# The maximum zone-centre phonon frequency without LO shift of crystals of space group P-6m2 and the search for a target value

This section describes a search among 9 crystals of space group P-6m2 for a maximum zone-centre phonon frequency without LO shift of 503.0 cm⁻¹, allowing 50.0 cm⁻¹. Candidates are calculated one at a time with PBE+D3(BJ) in GPAW.

As a starting point, earlier calculations supply the volume per atom of each candidate, summarised below.

```
candidate  volume per atom (Å³)
B4AsN3                   11.324
Ga2SeS                   23.177
InSe                     29.031
MoSeS                    18.409
ReMoSe4                  19.323
LiGaSe2                  24.177
B4SbN3                   12.540
Al2SeS                   22.974
B4PN3                    10.621
```

Among crystals of space group P-6m2, a larger volume per atom mostly goes with a lower maximum zone-centre phonon frequency without LO shift, as earlier results show. This tells us which candidates to try first.

1. Starting with B4PN3, we obtain a maximum zone-centre phonon frequency without LO shift of 1669.3 cm⁻¹.
2. This is too high, so the next candidate should have a larger volume per atom. We take Ga2SeS, with a volume per atom of 23.177 Å³, and obtain 349.5 cm⁻¹.
3. The linear estimate from the last two results is a volume per atom of about 21.717 Å³. Among the remaining crystals, Al2SeS, with 22.974 Å³, is nearest, and its value is 484.6 cm⁻¹.

This is close enough to the target of 503.0 cm⁻¹, so this is the crystal we set out to find.